A crystal with a chosen effective hole mass, picked from crystals of space group Imm2

Question: which of 11 crystals of space group Imm2 has an effective hole mass of 1.841 mₑ, within 0.070 mₑ? The effective hole mass is calculated with r2SCAN in VASP, one candidate at a time.

Earlier calculations give the band gap of each candidate:

| candidate | band gap (eV) |
|---|---|
| MgCdHgTe3 | 1.01 |
| Ga3SbAsP | 0.66 |
| HfSi2PbO8 | 1.97 |
| In3As2P | 0.37 |
| Al2InSbP2 | 0.55 |
| AlGaTeS2 | 2.35 |
| HfTi2SnO8 | 2.34 |
| Al2GaSb2P | 0.72 |
| Mg3Te2Se | 2.77 |
| AlB3P2N2 | 1.20 |
| Si4GeSn | 0.38 |

Among crystals of space group Imm2, those with a larger band gap mostly have a larger effective hole mass. The search uses this. Starting with AlB3P2N2 gives an effective hole mass of 0.932 mₑ. Too low, so the search moves to a larger band gap. HfTi2SnO8 has 2.34 eV and gives 1.889 mₑ. This is the one that was looked for, with the target of 1.841 mₑ met.